Using GPAW 26.7.0 with LDA, a series of runs is made to locate the biaxial strain in the (010) plane at which the band gap of GaInS3 (Cmc2_1) matches 1.623 eV to within 0.020 eV. The crystal structures were relaxed beforehand with r2SCAN+D3(BJ), a different method from the one used for the values here. The available runs are restricted to -1.5, -0.75, 0, +0.75 and +1.5 %.

Run one is made at +0.75 % and gives 1.408 eV. The value is too low. With only one point there is no indication of direction, so a second run follows at −0.75 %, giving 1.617 eV. The target is reached to within tolerance, and the search ends.